We determine, with r2SCAN calculations in the unnamed plane-wave code, the share of Te replaced by Se that brings the lattice parameter a of PbTe (rock salt) to 6.5302 Å within 0.0200 Å. The available settings are limited to 0, 25, 50, 75 and 100 %.

The search begins at 100 %, with a result of 6.1808 Å.
With the extreme setting already giving too low a value, only settings in one direction are left to test. Next is 50 %, with a result of 6.3709 Å.
A straight line through the two latest runs meets the target at roughly 8 %. The next run is therefore at 0 %, the nearest available setting, giving 6.5339 Å.
This run is within the tolerance, and the search concludes after three runs.